The aim is to find the biaxial strain in the (001) plane at which the density of VMnO4 (Cmmm) reaches 4.683 g/cm³, within 0.010 g/cm³. Calculations with PET-OMat-S in UPET 0.3.1 are used to answer this. Calculations are available only at -2, -1, 0, +1 and +2 %, so the question can be answered only for these settings.

Starting at −1 %, the calculation returns 4.738 g/cm³. It is known that stretching a crystal usually lowers its density. With the current value too high, the search therefore continues at +1 %, where the result is 4.628 g/cm³. Drawing a straight line through the two most recent results puts the target near 0.0 %. The closest setting that can be used, 0 %, yields 4.684 g/cm³. The result is close enough to the target value of 4.683 g/cm³, so the search ends after three runs.